**Which pressure gives NaMoS3 (cubic perovskite) the desired volume per atom**

We seek the pressure that brings the volume per atom of NaMoS3 (cubic perovskite) to 20.3 Å³. The tolerance is 0.1 Å³. Calculations use MACE-MPA-0 in MACE. Calculations are available only at 0, 1.5, 3 and 6 GPa.

The first run, at 0 GPa, gives 21.1 Å³.
The current result is too high. It is known that pressure lowers the volume per atom. The search therefore moves to 1.5 GPa, which gives 20.7 Å³.
Drawing a straight line through the last two results points to about 3.0 GPa. At the nearest setting, 3 GPa, the result is 20.4 Å³.
It matches the target of 20.3 Å³ within the tolerance. No further runs are needed.